At which biaxial strain in the (001) plane does the density of Fe2BSb (P2_1) reach 7.21 g/cm³, within 0.01 g/cm³? This is determined here through PBE calculations in VASP. The runs were restricted to 0, +0.75, +1.5 and +2.25 %, and no other settings can be evaluated.

The search begins at 0 %, which gives 7.27 g/cm³.

At this stage the result is too high. It is known that stretching a crystal usually lowers its density. The search therefore moves to +1.5 %, where the value is 7.17 g/cm³.

A linear estimate from the last two results places the target near +0.90 %. At +0.75 %, the closest setting available, the value is 7.22 g/cm³.

With this result inside the tolerance, the search stops.